Among films with (001) faces: a crystal with a target ionisation energy

Here, 9 films with (001) faces are candidates. One of them should have an ionisation energy of 4.760 eV, within 0.100 eV. The candidates are calculated one by one with r2SCAN, using VASP. Earlier work provides mean nearest-neighbour distance for each candidate, as listed in the following table.

| candidate | crystal structure | film | mean nearest-neighbour distance (Å) |
|---|---|---|---|
| AgCl(001) | – | 8 Å, Ag at the surface | 2.7248 |
| PbTe(001) | rock salt | 19.3 Å | 3.1067 |
| BaO(001) | rock salt | 8.4 Å | 2.7124 |
| Al2Si2O7(001) | C2/c | 13.2 Å | 1.6364 |
| TaAlO4(001) | P2/c | 7.3 Å | 1.8596 |
| PbO2(001) | rutile | 3.4 Å | 2.0808 |
| BaSe(001) | rock salt | 10.0 Å | 3.2761 |
| KTcO4(001) | I4_1/a | 9.4 Å | 1.8881 |
| Cu2S(001) | P4_32_12 | 5.2 Å | 2.1742 |

The choice is guided by earlier results for films with (001) faces. In these, a larger mean nearest-neighbour distance mostly went with a lower ionisation energy.

First, PbO2(001) is calculated. The result is 8.216 eV. The result is too high. A larger mean nearest-neighbour distance is therefore sought. BaSe(001) is chosen (3.2761 Å), and it gives 4.430 eV. By a linear estimate, a mean nearest-neighbour distance of about 3.1719 Å is needed. The closest remaining candidate is PbTe(001) (3.1067 Å). The result is 4.782 eV. With this crystal, the search is complete after three runs.